For WN (WC type), the strain along [0001] under uniaxial stress is varied until the Fermi velocity is 6.986 ×10⁵ m/s within 0.008 ×10⁵ m/s. Each run is an LDA calculation in Elk. Structures were relaxed beforehand with r2SCAN. We can run at 0, +1.5, +3 and +4.5 %, nothing in between.

The first run, at 0 %, gives 7.145 ×10⁵ m/s. +1.5 % comes next, because the first run, made at an extreme setting, gave too high a value and left settings on one side only. Result: 7.119 ×10⁵ m/s. The step helped but fell short. Continuing to +3 % gives 7.037 ×10⁵ m/s. The last two runs give a linear estimate of about +3.9 %. Nearest available: +4.5 %, with 6.985 ×10⁵ m/s. This is within the tolerance, so the search ends.